This search concerns Mo (bcc): which pressure gives a lattice parameter a of 3.133 Å, within 0.002 Å? Each run is an r2SCAN calculation in the unnamed plane-wave code. Only the settings 0, 2.5, 5, 7.5 and 10 GPa are available, so the search is limited to these values.

At 0 GPa, the first result is 3.150 Å.

The value so far is too high. Since pressure usually shortens the lattice parameters, we move to 5 GPa, which gives 3.132 Å. This is within the tolerance, so the search ends here.